A screen of crystals of space group R3 for a given minimum optical phonon frequency

Target: a minimum optical phonon frequency of 125 cm⁻¹ ± 1 cm⁻¹, sought among 9 crystals of space group R3. Each candidate is a separate MACE-MPA-0 calculation in MACE.

The table below gives the known mean atomic mass for every candidate.

```
candidate    mean atomic mass (u)
YAl2Ga5O12                  34.17
MnSnSe3                     82.11
LaAl2Ga5O12                 36.67
Mn3FeGe4                    63.90
ScAl2Ga5O12                 31.98
Lu3GaO6                     69.06
ScRu2BiO6                   55.21
ZrSi5Ge2C4                  35.41
ScIn3O6                     48.54
```

Earlier results for crystals of space group R3 show that those with a higher mean atomic mass mostly have a lower minimum optical phonon frequency, and this guided the choice of candidates. First candidate: Mn3FeGe4, 105 cm⁻¹. With the result too low, the next choice is ScIn3O6, which has a lower mean atomic mass (48.54 u). The calculation gives 125 cm⁻¹. That matches 125 cm⁻¹ closely enough, so the search stops after two runs.